To find the biaxial strain in the (0001) plane at which the minimum direct gap of Zn2CdSeS2 (P3m1) is 0.591 eV, within 0.010 eV, I ran a series of calculations with PBEsol in VASP 6.6.1. Runs are possible only at -2.4, -1.2, 0, +1.2 and +2.4 %, so that is the set of settings to choose from.

At -2.4 %, the first calculation came out at 0.512 eV.

With the first run at the very end of the range and its value too low, there was just one direction left to go. 0 % came next and gave 0.641 eV.

Drawing a straight line through the last two results puts the target at roughly -0.9 %. The closest setting I could use was -1.2 %, and there the result was 0.586 eV.

Since this lies within the tolerance, the search was complete after three runs.